**Memo: pressure needed to reach a target minimum direct gap for AlBN2 (P-3m1)**

Question: at which pressure does the minimum direct gap of AlBN2 (P-3m1) reach 1.501 eV, within 0.040 eV? Calculations with PBE+D3(BJ) in GPAW are used to answer it. Only the following settings can be checked: 0, 1.5, 3, 4.5 and 6 GPa.

At 1.5 GPa, the starting point, the result is 1.858 eV.

Since the value is too high and the direction is not yet known, a second run was made at 4.5 GPa. It gives 1.494 eV. That is within tolerance of the target, so the search stops here.